For HfMoTeS3 (P3m1), we look for the biaxial strain in the (0001) plane that brings the volume per atom to 21.00 Å³, within 0.05 Å³. The runs are done with rev-vdW-DF2 in VASP 6.6.1. Runs can only be done at -1, 0, +1 and +2 %. Nothing in between is available.

At 0 %, the first calculation yields 21.37 Å³. The value so far is too high. Since stretching a crystal usually gives it more volume, the next run moves to −1 %, which gives 21.01 Å³. With 21.01 Å³ at −1 %, the target is reached.